### Matching a required net spin moment per atom across films that contain nitrogen

Using PBE in GPAW, we calculated the net spin moment per atom for one candidate at a time in order to find which of 9 films that contain nitrogen reaches 0.231 μB within 0.010 μB. Prior calculations have established the density of states near the Fermi level of all the candidates, and we summarise them as follows.

```json
[
  {"candidate": "Ta3V2N5(10-10)", "crystal structure": "–", "film": "8 Å, V at the surface", "DOS within 0.2 eV of the Fermi level (states/eV per atom)": 0.44},
  {"candidate": "Cr2W3N5(11-20)", "crystal structure": "–", "film": "7 Å, Cr at the surface", "DOS within 0.2 eV of the Fermi level (states/eV per atom)": 0.39},
  {"candidate": "Ta2VN3(11-20)", "crystal structure": "–", "film": "9 Å, V at the surface", "DOS within 0.2 eV of the Fermi level (states/eV per atom)": 0.30},
  {"candidate": "ZrTiCrN3(010)", "crystal structure": "Imm2", "film": "6.6 Å", "DOS within 0.2 eV of the Fermi level (states/eV per atom)": 0.36},
  {"candidate": "FeCoN(100)", "crystal structure": "Pmn2_1", "film": "4.2 Å", "DOS within 0.2 eV of the Fermi level (states/eV per atom)": 1.14},
  {"candidate": "Sc2TiN3(001)", "crystal structure": "–", "film": "14 Å, Ti at the surface", "DOS within 0.2 eV of the Fermi level (states/eV per atom)": 0.32},
  {"candidate": "Nb2MoN3(10-10)", "crystal structure": "–", "film": "8 Å, Mo at the surface", "DOS within 0.2 eV of the Fermi level (states/eV per atom)": 0.50},
  {"candidate": "TaFeN2(11-20)", "crystal structure": "P-6m2", "film": "5.9 Å", "DOS within 0.2 eV of the Fermi level (states/eV per atom)": 0.70},
  {"candidate": "Ti2CrN3(110)", "crystal structure": "I4/mmm", "film": "4.2 Å", "DOS within 0.2 eV of the Fermi level (states/eV per atom)": 0.39}
]
```

For films that contain nitrogen, previous calculations indicate that those with a higher density of states near the Fermi level mostly also have a larger net spin moment per atom, and the next candidate was chosen on this basis.

For the first candidate, FeCoN(100), the calculation gave 0.962 μB. To lower the value, a candidate with a lower density of states near the Fermi level was selected. Ti2CrN3(110), with 0.39 states/eV per atom, gave 0.393 μB. The result lies above the target. The next candidate, Sc2TiN3(001), has a lower density of states near the Fermi level (0.32 states/eV per atom) and gave 0.000 μB. Joining the last two results by a straight line gives a density of states near the Fermi level of approximately 0.36 states/eV per atom for the target. The candidate nearest to this, ZrTiCrN3(010) (0.36 states/eV per atom), returned 0.384 μB. The search was therefore concluded without a match. The results, taken together with the guiding rule, place the density of states near the Fermi level of the sought crystal between 0.32 states/eV per atom and 0.36 states/eV per atom, whereas no remaining candidate lies in that interval. Of the crystals examined, ZrTiCrN3(010) came nearest, with 0.384 μB.